The task is to find which of 10 crystals that contain selenium has an effective electron mass of 0.18 mₑ, within 0.02 mₑ. The effective electron mass is calculated for one candidate at a time with mBJ in VASP 6.6.1. Structural relaxation preceded the calculations and was carried out with PBE+D3(BJ). For each candidate, the band gap from earlier calculations is given in the following table.

<table>
<tr><th>candidate</th><th>structure</th><th>band gap (eV)</th></tr>
<tr><td>BiSbTeSe2</td><td>R3m</td><td>0.69</td></tr>
<tr><td>Sb2SeSI2</td><td>Pmn2_1</td><td>1.85</td></tr>
<tr><td>Al2TeSe</td><td>R3m</td><td>1.54</td></tr>
<tr><td>In2TeSe</td><td>R3m</td><td>0.74</td></tr>
<tr><td>Sb2Se3</td><td>Pnma</td><td>1.17</td></tr>
<tr><td>Ga2SeS</td><td>P6_3mc</td><td>2.03</td></tr>
<tr><td>BiSbTeSeS</td><td>R3m</td><td>1.01</td></tr>
<tr><td>SbAsSeSI2</td><td>P2_1</td><td>1.71</td></tr>
<tr><td>As2SeSI2</td><td>Pmn2_1</td><td>1.50</td></tr>
<tr><td>Sn3Se2S4</td><td>Cm</td><td>1.59</td></tr>
</table>

Earlier results show that for crystals that contain selenium the effective electron mass is mostly larger when the band gap is larger. The choice of candidates follows this trend. Al2TeSe is calculated first. Its effective electron mass is 0.41 mₑ. Since the value exceeds the target, the search moves to a smaller band gap and takes In2TeSe (0.74 eV). Its result is 0.12 mₑ. Joining the two latest results by a straight line gives a band gap of roughly 0.91 eV for the target. Among those left, BiSbTeSeS, with 1.01 eV, lies nearest. Its result is 0.19 mₑ. The value is within the tolerance of the target, so this is the crystal that was looked for, and three runs were needed.